The aim is to find which of 8 crystals of space group Imm2 that contain silicon has a formation energy of -0.4337 eV/atom within 0.1000 eV/atom. Calculations with r2SCAN in VASP treat the candidates one after the other. For each candidate, the volume per atom is known from earlier calculations, as the following table shows.

```
candidate   volume per atom (Å³)
ZrSi2GeO8                   9.49
SiSn2                      29.64
Si2GeSnO8                   9.27
SiGeSn2O8                  10.36
Si2Ge2SnC                  19.08
Si3Sn2O10                  26.04
Si3Ge4Sn2C                 21.38
Si2SnPbO8                  10.43
```

Earlier results for crystals of space group Imm2 that contain silicon show that those with a larger volume per atom mostly have a higher formation energy, and this guides the choice of candidates. The search begins with ZrSi2GeO8, which yields -2.6974 eV/atom. Since the result is too low, the next candidate has a larger volume per atom. Si3Ge4Sn2C (21.38 Å³) gives 0.2873 eV/atom. From a straight line through the two most recent results, the target corresponds to a volume per atom of about 18.51 Å³. The closest remaining crystal is Si2Ge2SnC (19.08 Å³), with a result of 0.1683 eV/atom. The value exceeds the target. We therefore choose Si2SnPbO8, whose volume per atom is smaller at 10.43 Å³, and obtain -1.9957 eV/atom. After four runs, we close the search without a suitable crystal. To meet the target of -0.4337 eV/atom, the crystal needs a volume per atom between 10.43 Å³ and 19.08 Å³ according to the data and the search rule. No remaining candidate falls in this interval, and Si2Ge2SnC comes closest at 0.1683 eV/atom.